# Dependence of the net spin moment per atom of SrRuO3 (I4/mcm) on strain along [110] under uniaxial stress

The strain along [110] under uniaxial stress required for SrRuO3 (I4/mcm) to have a net spin moment per atom of 0.115 μB, within a tolerance of 0.005 μB, is found through a series of LDA calculations in GPAW. Calculations are available only at the settings -1.2, 0, +1.2 and +2.4 %.

At 0 %, the initial run gives 0.201 μB. The result lies above the target. Since one run alone does not indicate the direction, a second run follows at +1.2 %, giving 0.140 μB. The direction was correct but the change too small. A run further on, at +2.4 %, yields 0.117 μB. The target of 0.115 μB is thereby met within the tolerance, and the search ends after three runs.